Which of 10 crystals of three elements has a mean nearest-neighbour distance of 2.601 Å, within 0.020 Å? The mean nearest-neighbour distance is calculated with r2SCAN in VASP, one candidate at a time. Known mean atomic masses of the candidates:

```
candidate     structure  mean atomic mass (u)
Ca2Cu6P5         I4/mmm                 47.41
ZnCdSe2             R3m                 83.93
Y2Pb2O7           Fd-3m                 64.02
ZnIn2S4             I-4                 60.47
Zn3CdO4              Cm                 46.57
ZrTi3Se8          P-4m2                 72.22
HfPb2Se4         I4/mmm                129.82
TiCu2O4          spinel                 34.14
NbGaPt     half-Heusler                119.24
LaScO3             P3m1                 46.37
```

Among crystals of three elements, earlier results link a higher mean atomic mass to a larger mean nearest-neighbour distance in most cases. The search uses this.

The first candidate is HfPb2Se4, with a mean nearest-neighbour distance of 2.673 Å.

Above the target. Next is NbGaPt, whose mean atomic mass is lower at 119.24 u, giving 2.609 Å.

With this result, the crystal sought is found after two runs.